Tuning the lattice parameter b of In2Ge2O7 (C2/m) by pressure

For In2Ge2O7 (C2/m), the pressure is adjusted until the calculated lattice parameter b lies within 0.030 Å of 8.503 Å. All runs use PET-OMAD-S in UPET. Calculations are available only at the following settings: 0, 5, 10 and 15 GPa.

The first run, at 0 GPa, gives 8.866 Å. The setting 5 GPa is chosen next, since the value so far is too high and pressure usually shortens the lattice parameters. The calculation at 5 GPa gives 8.702 Å.

The linear estimate based on the last two runs is 11.1 GPa. At 10 GPa, the nearest setting available, the result is 8.491 Å. The deviation from 8.503 Å is within the tolerance. The search is complete after three runs.